### Finding the strain along [111] under uniaxial stress that gives CoSi (P2_13) the wanted density

The task here is to find the strain along [111] under uniaxial stress at which CoSi (P2_13) has a density of 6.84 g/cm³, allowing 0.01 g/cm³ either way. The calculations use r2SCAN in GPAW 26.7.0. For this question, I am limited to -1, 0, +1 and +2 %.

A run at +2 % comes first, and it yields 6.74 g/cm³. My result is too low at this point. Since stretching a crystal usually lowers its density, the next setting should be 0 %. It gives 6.80 g/cm³. Fitting a straight line through the two latest runs, I estimate −1.3 %. At −1 %, the closest setting available, the value is 6.83 g/cm³. This is within the tolerance, so the search ends here.